## Selection by defect formation energy within a set of point defects in crystals that contain nitrogen

We sought to identify which of 17 point defects in crystals that contain nitrogen has a defect formation energy of -1.2 eV, to within 0.2 eV, by calculating the defect formation energy of one candidate at a time with PET-OMAD-S in UPET 0.3.1. Earlier calculations provide the outward shift of the neighbours of each candidate. These are collected in the following table.

| candidate | crystal structure | defect | mean outward shift of neighbours (Å) |
|---|---|---|---|
| Hf4Al2CN | P-3m1 | C-on-N antisite, cell of 32 atoms | 0.002 |
| Ga6As3P2N | Cm | Ga vacancy (site 2 of 6), cell of 35 atoms | 0.366 |
| AlGa3P2N2 | P3m1 | Al-on-Ga antisite (site 1 of 3), +2.4% biaxial strain in the (0001) plane, cell of 32 atoms | -0.049 |
| TaNbN2 | Cm | Ta vacancy (site 1 of 2), cell of 23 atoms | 0.124 |
| HfTiN2 | Pmmn | Hf vacancy, cell of 31 atoms | 0.044 |
| TaNbCN | P6_3mc | Nb vacancy, −0.8% biaxial strain in the (0001) plane, cell of 31 atoms | 0.011 |
| ZrHfCN | R3m | N-on-C antisite, +2% biaxial strain in the (0001) plane, cell of 28 atoms | 0.018 |
| HfTi5C3N3 | Pm | C vacancy (site 2 of 3), cell of 23 atoms | 0.064 |
| Zr2Hf2N3 | R3m | Zr vacancy (site 2 of 2), cell of 27 atoms | 0.095 |
| Hf2Ti2NbN5 | R3m | N vacancy (site 1 of 5), cell of 39 atoms | 0.045 |
| ZrHfN2 | P4/nmm | Hf-on-Zr antisite, cell of 32 atoms | -0.035 |
| Mg3ZnN | Pm-3m | N vacancy, cell of 39 atoms | 0.045 |
| Al4Ga2As3N3 | P3m1 | As-on-N antisite (next to 4 Al), cell of 36 atoms | 0.402 |
| ZrHfMoN3 | P3m1 | Zr vacancy (site 1 of 2), cell of 47 atoms | 0.040 |
| Sc3In2N5 | C2/m | N vacancy (next to 4 In and 2 Sc), cell of 29 atoms | -0.016 |
| ZrN | NiAs type | Zr vacancy, +0.8% biaxial strain in the (0001) plane, cell of 35 atoms | 0.127 |
| WMo3N4 | P-3m1 | Mo vacancy (site 1 of 2), cell of 31 atoms | 0.025 |

Earlier data for point defects in crystals that contain nitrogen suggest that the outward shift of the neighbours and the defect formation energy vary together: where the outward shift of the neighbours is larger, the defect formation energy is mostly higher as well. The choice of candidates followed this pattern.

1. The N vacancy in Sc3In2N5 was calculated first, with a defect formation energy of 1.7 eV.
2. To lower the value, a candidate with a smaller outward shift of the neighbours was selected. The Al-on-Ga antisite in AlGa3P2N2, with -0.049 Å, gave -1.1 eV.

As the value lies within the tolerance, this is the crystal sought, found after two runs.